I am looking for a crystal among 13 crystals of two elements whose minimum optical phonon frequency is 38 cm⁻¹, within 5 cm⁻¹. Each candidate is calculated in turn with PET-OMat-S in UPET.

For each candidate, the table below lists the bulk modulus from earlier calculations.

```
candidate             bulk modulus (GPa)
Li3Mg5 (P3m1)                      25.37
CuRu3 (Pmm2)                      253.90
Si11Sn (Cm)                        80.25
In2Cu (antifluorite)               55.43
ReMo2 (Fmmm)                      276.53
Mn5Co9 (P3m1)                      70.85
Si11Ge (C222)                      97.33
FePd3 (C2/m)                      139.26
Al3Co (R-3m)                      103.18
WC (WC type)                      376.63
CoNi4 (C2/m)                      198.45
Si7Sn5 (Cm)                        55.81
TaZn2 (Cmmm)                      128.66
```

Earlier results for crystals of two elements show that those with a higher bulk modulus mostly have a higher minimum optical phonon frequency. This guides the choice of the next candidate.

Starting with CuRu3, the minimum optical phonon frequency is 107 cm⁻¹.

That is too high, so the next candidate should have a lower bulk modulus: CoNi4, with 198.45 GPa. It gives 160 cm⁻¹.

CoNi4 does not follow the rule of thumb: its result moved away from the target. So bulk modulus is not the whole story. The search goes on. Since the value is too high, a lower bulk modulus is needed. Si11Ge has 97.33 GPa and gives 39 cm⁻¹.

This is the crystal that was looked for, so the search ends here.